# Search for a target substitution energy among bismuth-doped crystals that contain sulfur

Calculations with PBE+D3(BJ) in the unnamed plane-wave code, carried out for one candidate at a time, are used to find which of 10 bismuth-doped crystals that contain sulfur has a substitution energy of 3.484 eV within 0.100 eV. Each candidate's change in volume per atom has been determined in earlier calculations. The values are as follows.

| candidate | crystal structure | defect | change in volume (%) |
|---|---|---|---|
| Pt2TeSeS2 | Pm | Bi-doped, cell of 48 atoms | 0.546 |
| TaNbW2S8 | Cm | Bi-doped, cell of 24 atoms | 5.478 |
| Pt3Se4S2 | P-3m1 | Bi-doped, cell of 36 atoms | 3.418 |
| WSeS | P-6m2 | Bi-doped, cell of 24 atoms | 2.391 |
| Pt5Se8S2 | P-3m1 | Bi-doped, cell of 60 atoms | 1.224 |
| In4Se3S | P3m1 | Bi-doped, cell of 32 atoms | 1.261 |
| InSbTe2S | R3m | Bi-doped, cell of 35 atoms | 0.203 |
| ZrSnSe2S2 | P2/m | Bi-doped, cell of 24 atoms | 1.407 |
| WMo3Se3S5 | Pm | Bi-doped, cell of 24 atoms | 2.003 |
| TiSnS4 | P2/m | Bi-doped, cell of 24 atoms | 3.907 |

Among bismuth-doped crystals that contain sulfur, a larger change in volume per atom has in earlier results mostly gone together with a higher substitution energy, and the selection follows this relation. The initial calculation, for Bi-doped ZrSnSe2S2, yields 1.050 eV. As the result falls short of the target, the next candidate has a larger change in volume per atom. This is Bi-doped TiSnS4, at 3.907 %, which gives 3.471 eV. With its result inside the tolerance, this crystal is the one sought, and no further candidates are examined.